### Search for a target bulk modulus among crystals of space group P4/mmm that contain oxygen

Among 13 crystals of space group P4/mmm that contain oxygen, one is sought whose bulk modulus equals 64.1 GPa within 5.0 GPa. Each candidate is calculated in turn with PBEsol in the unnamed plane-wave code. The following table summarizes the mean nearest-neighbour distance of the candidates, as obtained in earlier calculations.

| candidate | mean nearest-neighbour distance (Å) |
|---|---|
| NaLaSn2O6 | 2.17 |
| Ca3MgO4 | 2.23 |
| Na2TaNbO6 | 2.13 |
| Ba2ZrNbO6 | 2.22 |
| Sr2ScNbO6 | 2.13 |
| SiGePb6O2 | 2.66 |
| SrCaO2 | 2.48 |
| Ba2RuPbO6 | 2.19 |
| Ca6GeSnO2 | 2.55 |
| SrNb2PbO6 | 2.17 |
| Ba2NbBiO6 | 2.24 |
| Mg2HfTiO6 | 2.10 |
| Ca2TiFeO6 | 2.02 |

In earlier results for crystals of space group P4/mmm that contain oxygen, those with a larger mean nearest-neighbour distance mostly had a lower bulk modulus. The search relies on this trend when choosing candidates. The first candidate is Ca3MgO4, whose bulk modulus comes out as 120.0 GPa. This is too high, so the next candidate should have a larger mean nearest-neighbour distance: SrCaO2, with 2.48 Å. It gives 102.8 GPa. Because the last result is too high, the search moves to a crystal with a larger mean nearest-neighbour distance, namely SiGePb6O2 (2.66 Å). The result is 63.2 GPa. Since this result is within the tolerance of the target value, the search among the candidates is complete.